## Target mean nearest-neighbour distance for TiAl (P4/mmm): scan of strain along [110] under uniaxial stress

Calculations with PET-OMAD-S in UPET determine the strain along [110] under uniaxial stress that brings the mean nearest-neighbour distance of TiAl (P4/mmm) to 2.7761 Å within 0.0010 Å. Of all settings, only -2.4, -1.6, -0.8 and 0 % can be used for runs.

First run at 0 % gives 2.7957 Å. The result is too high, and stretching a crystal usually moves its atoms apart. The search therefore continues with -1.6 %, giving 2.7821 Å. A straight line through the last two results points to about -2.31 %. The nearest setting, -2.4 %, gives 2.7760 Å. The search is complete after three runs, as this result lies within tolerance.